## Ionisation energy of WMoSe4 (single layer) as a function of biaxial strain in its plane

At which biaxial strain in its plane does the ionisation energy of WMoSe4 (single layer) come to 5.337 eV, within 0.007 eV? The question is addressed by calculations with HSE06@PBE, carried out in GPAW. The geometries come from an earlier relaxation with PBE. Runs can be carried out at -1.6, -0.8, 0, +0.8 and +1.6 %, and at no other settings.

At +0.8 %, the initial calculation yields 5.388 eV. This is above the target, and a single run does not show in which direction to move, so a second run is made at 0 %. It gives 5.354 eV. Although the last step went the right way, it fell short, so the next run is made further on at -1.6 %. It yields 5.291 eV. From a straight line through the latest two points, the target is expected at about -0.43 %. The next run therefore uses -0.8 %, the closest available setting, and yields 5.321 eV. The target 5.337 eV falls between the results for -0.8 % and 0 %, which are adjacent settings. Both miss the tolerance. Closest: -0.8 %, at 5.321 eV. A straight line between the two results crosses the target near -0.41 %.